**Finding the biaxial strain in its plane that gives WSeS (single layer) the wanted maximum zone-centre phonon frequency without LO shift**

I searched for the biaxial strain in its plane that gave WSeS (single layer) a maximum zone-centre phonon frequency without LO shift of 399.6 cm⁻¹ within 0.8 cm⁻¹, calculating each setting with PBE in GPAW 26.7.0. The set of settings open to calculation was -2, -1, 0, +1 and +2 %, and nothing else.

My first run was at -2 %. It gave 416.0 cm⁻¹. The result from the first run, made at an end setting, was too high. Because no setting existed past that end, the search could only continue in one direction, and 0 % gave 408.0 cm⁻¹.

A straight line through the last two runs reached the target at about +2.1 %. The nearest available setting was +2 %, which gave 399.6 cm⁻¹. The result was within the tolerance, which ended the search after three runs.